The lattice parameter c of ScIn3N4 (Pm) was to be brought to 6.0981 Å, within 0.0040 Å, by choosing the share of N replaced by C. Each run used PBEsol in VASP. Runs were possible only at 0, 6.25, 12.5 and 25 %.

A first calculation at 25 % returned 6.1829 Å.

The search opened at an extreme setting. The value there exceeded the target, so the next run moved inward to 6.25 %, which yielded 6.1154 Å.

A straight line through the two latest runs gave about 1.4 % for the target, so the next run was at 0 %, the closest available. It gave 6.1008 Å.

This was close enough to 6.0981 Å to end the search. In total it took three runs.